The search covers 10 crystals that contain cadmium for a band gap of 0.703 eV, within 0.070 eV. Each candidate is run separately with r2SCAN in the unnamed plane-wave code. Earlier calculations already provide the formation energies of the candidates, shown here:

```
candidate    structure  formation energy (eV/atom)
HfCd2O4           Pbam                       −2.30
Zn2CdSeS2       Cmc2_1                       −0.90
MgCd3O4             Cm                       −1.58
Mg3Cd3As4        P-43m                       −0.33
HgCdTe2           P3m1                       −0.38
ZnCdSnO4          Pmma                       −1.61
Mg2ZnCdSe4          Pm                       −1.12
ZnCd4Te3Se2        R3m                       −0.63
CdAg2SnTe3S         Cc                       −0.30
TaZnCdN3          C2/m                       −0.38
```

Among crystals that contain cadmium, those whose formation energy is higher have mostly shown a smaller band gap in earlier results. The search uses this as a guide. First up is ZnCdSnO4, at 1.140 eV. This is too high. The next candidate should have a higher formation energy. Mg2ZnCdSe4, at −1.12 eV/atom, gives 2.149 eV. The result for Mg2ZnCdSe4 moved away from the target, against the rule of thumb, so formation energy is not all that counts. The search goes on. To come down, the next choice is CdAg2SnTe3S, whose formation energy of −0.30 eV/atom is higher. It gives 0.179 eV. The linear estimate from the last two results is a formation energy of about −0.52 eV/atom. The closest remaining candidate is ZnCd4Te3Se2, at −0.63 eV/atom: 0.724 eV. With this result the search has found its crystal, after four runs.